**The share of Li replaced by Cd at which Li3Ag3Sn2 (Pmm2) reaches a given volume per atom**

The runs below search for the share of Li replaced by Cd that gives Li3Ag3Sn2 (Pmm2) a volume per atom of 21.789 Å³, allowing 0.100 Å³ either way. They were done with PBE in VASP 6.6.1. The data set contains runs for 0, 16.7, 50, 83.3 and 100 %, and for no other settings.

At 0 %, the first calculation gives 18.425 Å³. The search started at one end of the available settings. That first value is too low, so the remaining candidates all lie on one side, and 16.7 % comes next. Its result is 18.904 Å³. Moving further in the same direction, the run at 50 % gives 19.946 Å³. The direction was right, but the step was too short. The next run, at 83.3 %, gives 21.423 Å³. Since the last step did not go far enough, 100 % is tried next, and it gives 22.137 Å³. No available setting gives a result close enough to 21.789 Å³. The target lies between the results of two neighbouring settings, 83.3 % and 100 %, and neither is within the tolerance. 100 % comes closest, with 22.137 Å³. On a straight line between the two results, the target falls at about 92 %.